# Finding a target ionisation energy among films with (001) faces that contain selenium

Among 13 films with (001) faces that contain selenium, which one comes to an ionisation energy of 4.8 eV, within 0.1 eV? To find out, PBEsol calculations are run in VASP 6.6.1, one crystal at a time. The mean nearest-neighbour distance of each candidate is known from earlier calculations:

| candidate | crystal structure | film | mean nearest-neighbour distance (Å) |
|---|---|---|---|
| BaSe(001) | rock salt | 9.8 Å | 3.24 |
| CaSe(001) | rock salt | 11.8 Å | 2.91 |
| Zr3Hf3Se4O8(001) | – | 8 Å, Se at the surface | 2.19 |
| Pb4TeSe2S(001) | C2/m | 14.2 Å | 2.85 |
| RbHgSe(001) | – | 7 Å, Rb at the surface | 2.94 |
| Te3Se2O10(001) | – | 9 Å, Se at the surface | 1.80 |
| PbSe(001) | rock salt | 9.1 Å | 2.96 |
| Ba2PbSe3(001) | – | 9 Å, Ba at the surface | 3.09 |
| OsSe2(001) | Pa-3 | 8.9 Å | 2.40 |
| Ti2SeO3(001) | – | 9 Å, Se at the surface | 1.92 |
| CdSe2O5(001) | C2/c | 13.1 Å | 1.78 |
| PdSeS(001) | P2_1/c | 5.8 Å | 2.26 |
| Pb3TeSe2(001) | Immm | 13.2 Å | 2.93 |

For films with (001) faces that contain selenium, earlier results suggest that mean nearest-neighbour distance and ionisation energy move in opposite directions: a larger mean nearest-neighbour distance usually means a lower ionisation energy. This is how the candidates are chosen.

The search begins with Te3Se2O10(001), whose ionisation energy is 6.1 eV. Too high, so a larger mean nearest-neighbour distance is wanted next. OsSe2(001), with 2.40 Å, gives 4.8 eV. The result is within the tolerance. This is the crystal we were searching for.